## Biaxial strain in its plane required for a given mean nearest-neighbour distance of NbCoTe2 (single layer)

The aim is to find the biaxial strain in its plane at which the mean nearest-neighbour distance of NbCoTe2 (single layer) reaches 2.496 Å, within 0.002 Å. This is determined with PBEsol calculations in VASP 6.6.1. Runs are available at -2, -1, 0, +1 and +2 % and at no intermediate or further settings.

A first run at 0 % results in 2.520 Å. The result so far is too high. Since stretching a crystal usually moves its atoms apart, the next run used −2 %, which gave 2.495 Å. This is sufficiently close to the target of 2.496 Å, so the search ends after two runs.